Among 11 crystals of space group Immm, one with a mean nearest-neighbour distance of 2.576 Å within 0.030 Å is searched for. Each candidate is calculated in turn with SevenNet-l3i5 using SevenNet 0.13.0. The mean atomic mass, already known for each candidate, is listed below.

| candidate | mean atomic mass (u) |
|---|---|
| Al2GaN3 | 27.62 |
| Mg5Zn2Se7 | 57.51 |
| HfTiV2O8 | 38.02 |
| Hf3Mo2N5 | 79.74 |
| In3As2N | 84.72 |
| V2CrN3 | 32.65 |
| Mg2CdO3 | 34.84 |
| Zr2HfCN2 | 66.83 |
| WMo3Si8 | 58.03 |
| Zr2NbO6 | 41.26 |
| Hf2SiGeO8 | 48.81 |

Earlier results for crystals of space group Immm show that those with a higher mean atomic mass mostly have a larger mean nearest-neighbour distance. This is used to guide the choice of candidates.

1. A mean nearest-neighbour distance of 2.026 Å is obtained for Al2GaN3, the first candidate.
2. Too low. A higher mean atomic mass is chosen next, that of Zr2HfCN2 (66.83 u), which yields 2.284 Å.
3. This is too low, so a crystal with a higher mean atomic mass is taken next: In3As2N, with 84.72 u. It gives 2.570 Å.

The crystal sought is thus identified after three runs.